The in-plane stress of ZrTiGe2O8 (P2) is to be brought to 1.87 GPa, within 0.40 GPa, by choosing the biaxial strain in the (001) plane. The calculations use VASP 6.6.1 with r2SCAN. Calculations can be done at -1.5, -0.75, +0.75 and +1.5 % and at no other setting.

The first run, at -1.5 %, gives -4.23 GPa. It is known that more stretching needs more tensile stress. With the current value too low, the search continues at +0.75 %, which yields 2.10 GPa. The result lies close enough to 1.87 GPa, so the search stops after two runs. An interpolation between runs puts the exact value of 1.87 GPa at about +0.668 %.